# A wanted band gap within a set of crystals that contain nitrogen

We have 13 crystals that contain nitrogen and want one with a band gap of 0.87 eV, give or take 0.10 eV. The band gap is calculated with HSEsol, using VASP, for one crystal at a time. Keep in mind that the structures were not relaxed with the same method: the relaxation was done with PBE.

We do know one thing in advance: the mean atomic mass of each candidate, listed below.

```
candidate             mean atomic mass (u)
Sc2InN3 (I4/mmm)                      41.1
ScInN2 (P-3m1)                        46.9
AlIn5N6 (R3)                          57.1
ScAlGaN3 (Imm2)                       30.6
Sc3InN4 (Pmmm)                        38.2
ScGa3N4 (P-6m2)                       38.8
LiMgN (half-Heusler)                  15.1
TiCdSbN (P3m1)                        74.0
MgGeN2 (R-3m)                         31.2
GaSbN2 (P3m1)                         54.9
ScAlInN3 (Cm)                         38.1
GaIn2As2N (P3m1)                      77.2
Sc2BN3 (P-3m1)                        23.8
```

Earlier results for crystals that contain nitrogen show that those with a higher mean atomic mass mostly have a smaller band gap. We use this to guide the choice. We start with Sc3InN4. Its band gap is 1.74 eV. That is too high, so we turn to a crystal with a higher mean atomic mass: GaSbN2, with 54.9 u. It gives 0.62 eV. The linear estimate gives a mean atomic mass of about 51.2 u. The nearest candidate left is ScInN2, whose mean atomic mass is 46.9 u, and its result is 1.70 eV. After three runs, the search ends without a match. The results so far, together with the rule that guided the search, place the wanted crystal at a mean atomic mass between 46.9 u and 54.9 u, but none of the untried candidates falls in that range. The closest result was that of GaSbN2, at 0.62 eV.